## Picking a crystal from crystals that contain tin by its elastic constant C11

Which of these 13 crystals that contain tin has an elastic constant C11 of 254.8 GPa, within 10.0 GPa? I calculated the elastic constant C11 with MACE-MPA-0 in MACE, one candidate at a time.

From earlier calculations I have the formation energy for every candidate:

```
candidate              structure  formation energy (eV/atom)
ZrSnPb2O6                 P4/mmm                     -2.0233
Mg4SiSnO8                    I-4                     -2.5811
In2AuSn                    P-6m2                     -0.0464
Si20Sn3C                    P3m1                      0.1229
Si9Sn                        R3m                      0.0643
MgZnSn2Sb4                   I-4                     -0.0889
CoCu2Ag3Sn6                P-3m1                      0.0254
Hf2SiSnO8                  I-4m2                     -2.9111
Cd4SiSnO8                    I-4                     -1.6389
Zn2Cd2GeSn3O12                R3                     -1.6138
Sr2RuSnO6                  Fm-3m                     -2.0688
CuAgPdSn                   F-43m                     -0.1391
CaSnO3          cubic perovskite                     -2.2303
```

Among crystals that contain tin, a higher formation energy has mostly gone with a lower elastic constant C11 in earlier results, so I let that guide which candidate to try.

I started with CoCu2Ag3Sn6, which gives 80.0 GPa. Too low. I moved to Sr2RuSnO6, whose formation energy is lower at -2.0688 eV/atom, and got 257.0 GPa. This crystal fits the target within the tolerance, and I stopped the search after two runs.